### Screening crystals that contain silicon for a prescribed density

Which of 9 crystals that contain silicon has a density of 9.85 g/cm³, within 0.30 g/cm³? Candidates are calculated one at a time with r2SCAN+rVV10 in the unnamed code. Below, each candidate is listed with its known mean atomic mass.

\begin{tabular}{lr}
\hline
candidate & mean atomic mass (u) \\
\hline
SiS2 (2H-MoS2 type) & 30.7 \\
KSi2Sb3 (P-3m1) & 76.8 \\
SiC (P6\_3mc) & 20.0 \\
Ta2Si (I4/mcm) & 130.0 \\
MoSi2 (I4/mmm) & 50.7 \\
WSi2 (P6\_222) & 80.0 \\
SiGeS4 (Cmmm) & 38.2 \\
SiC (zinc blende) & 20.0 \\
MoSi2 (Fddd) & 50.7 \\
\hline
\end{tabular}

The choice of candidates is guided by earlier results for crystals that contain silicon. In these, the density is mostly higher when the mean atomic mass is higher.

Starting with SiS2, the result is 2.80 g/cm³. The result is below the target. A higher mean atomic mass is chosen next: WSi2, with 80.0 u, which gives 10.01 g/cm³. This crystal is the one that was sought. Its value matches the target of 9.85 g/cm³ within the tolerance.